## Which of the crystals of space group P321 meets a target lattice parameter a

One at a time, 11 crystals of space group P321 are calculated with SevenNet-l3i5 in SevenNet 0.13.0 until one reaches a lattice parameter a of 5.966 Å, within 0.040 Å.

The candidates and their known mean atomic masses:

| candidate | mean atomic mass (u) |
|---|---|
| TaNbN2 | 75.5 |
| Zr3Hf3O2 | 105.1 |
| SiGeO4 | 27.5 |
| Si3Sn2C | 55.6 |
| LiCu2F6 | 27.6 |
| SnSiO4 | 35.1 |
| HfTiO4 | 48.4 |
| TiGeO4 | 30.7 |
| SiCO4 | 17.3 |
| Si3SnC2 | 37.8 |
| Mg4Ta2O9 | 40.2 |

In earlier results for crystals of space group P321, those with a higher mean atomic mass mostly have a larger lattice parameter a. The choice of candidate follows this trend.

For SiGeO4, the first candidate, the lattice parameter a comes out as 5.166 Å.

Below the target. Next is HfTiO4, whose mean atomic mass is higher at 48.4 u, giving 5.986 Å.

That matches the target of 5.966 Å, so this is the crystal sought. The search ends after two runs.